**Mean nearest-neighbour distance of HgTe (zinc blende) as a function of share of Te replaced by Se**

We want the share of Te replaced by Se at which HgTe (zinc blende) has a mean nearest-neighbour distance of 2.7128 Å, with a tolerance of 0.0080 Å. Each run is a PBEsol calculation in GPAW. For this question, the set of allowed settings is fixed: 0, 25, 50, 75 and 100 %.

Starting at 0 %, the calculation gives 2.8189 Å. The result of the first run, made at the edge of the range of settings, was above the target. This leaves settings on one side only. Of these, 50 % is run next, with the result 2.7155 Å. This is within the tolerance, so the search ends.